## The share of Al replaced by In that brings Al (fcc) to a chosen lattice parameter a

The goal is to find the share of Al replaced by In at which the lattice parameter a of Al (fcc) comes to 4.1498 Å, give or take 0.0060 Å. The tool for this is PBE, run in Quantum ESPRESSO. Runs were possible at a fixed set of values, namely 0, 3.7, 6.25 and 12.5 %.

The first run, at 0 %, gives 4.0402 Å.

The first run sat at one end of the range of settings, and its result came out too low. That leaves settings on one side only. The next run, at 3.7 %, gives 4.0727 Å.

A straight line through the last two runs reaches the target at about 12.5 %. The nearest available setting is 12.5 %, which gives 4.1504 Å.

This meets the target closely enough, and the search ends.